This experiment searches 10 crystals that contain cadmium for a formation energy of −0.19 eV/atom, allowing 0.04 eV/atom either way. Each candidate is calculated separately with PBEsol, using SIESTA 5.4.2. Known values of the mean atomic mass for the candidates are as follows.

```
candidate   structure  mean atomic mass (u)
Li2CdSn         P-6m2                  61.2
Cd4SeS3         P-43m                  78.1
ZnIn4CdSe8         C2                  90.6
MgCdSeS           R3m                  61.9
CdSnTeSe         P3m1                 109.4
Cd5NiO6          P31m                  59.7
Mn2CdPdSb2        R3m                  95.4
CdAg        CsCl type                 110.1
ZrCd2          I4/mmm                 105.3
Cd4TeSeS2         R3m                  90.0
```

For crystals that contain cadmium, earlier results suggest that the mean atomic mass and the formation energy mostly rise together. Candidates with a higher mean atomic mass are therefore expected to have a higher formation energy.

Starting with Cd5NiO6, the calculated formation energy is −1.03 eV/atom. The result lies below the target, which points to a higher mean atomic mass. The next candidate is ZrCd2, with 105.3 u, and it gives −0.17 eV/atom. With this the search is complete. This crystal meets the target of −0.19 eV/atom within the tolerance.